## A screen of crystals of three elements by maximum zone-centre phonon frequency without LO shift

Among 13 crystals of three elements, the question is which has a maximum zone-centre phonon frequency without LO shift of 575.4 cm⁻¹, within 20.0 cm⁻¹. To answer it, candidates are calculated in turn with PW91 in VASP. Earlier calculations give the mean nearest-neighbour distance for every candidate, as listed below.

```
candidate,structure,mean nearest-neighbour distance (Å)
ScAl3N4,Pm-3m,2.11
CdHgS2,P-4m2,2.58
ZrSiS,P4/nmm,2.62
LaScO3,P3m1,2.20
ZrGeO4,P-4m2,1.97
ZrHf3N4,Pm-3m,2.28
KTl2Bi,Heusler,3.53
MgZnSe2,R-3m,2.71
Si7Ge8Sn,P-4m2,2.45
Na3LiBr4,P-43m,2.69
Si6SnPb,R3m,2.47
RbTl2Bi,Heusler,3.59
HfPtGe,half-Heusler,2.68
```

Within crystals of three elements, the maximum zone-centre phonon frequency without LO shift has mostly been lower where the mean nearest-neighbour distance is larger, according to earlier results. This rule, limited to crystals of three elements, steers the choice of candidates.

We begin with ZrGeO4. Its maximum zone-centre phonon frequency without LO shift comes out as 681.0 cm⁻¹. Because this is too high, we try ZrHf3N4, which has a larger mean nearest-neighbour distance (2.28 Å), and obtain 511.6 cm⁻¹. A linear estimate from the last two results places the target near a mean nearest-neighbour distance of 2.16 Å. The closest remaining candidate is LaScO3, at 2.20 Å. It gives 568.2 cm⁻¹. This crystal meets the target of 575.4 cm⁻¹, and the search stops after three runs.